### SiO2 (rutile): adjusting the strain along [001] under uniaxial stress to match a given minimum direct gap

Let us find the strain along [001] under uniaxial stress at which SiO2 (rutile) reaches a minimum direct gap of 5.77 eV, to within 0.02 eV. We try settings one at a time, calculating each with ABINIT 10.8.3 at the LDA level. All crystal structures were first relaxed with PBEsol, and the calculations were then done on those structures. The available settings are limited to -3, -2, -1 and 0 %.

At 0 %, the first calculation gives 5.39 eV.

We began at one end of the range and got a value below the target. The search can only continue in one direction now. Trying −1 % gives 5.52 eV.

A straight line through the last two runs reaches the target at about −2.9 %. The nearest available setting is −3 %, and it gives 5.77 eV.

The result falls within the tolerance, so the search is finished after three runs.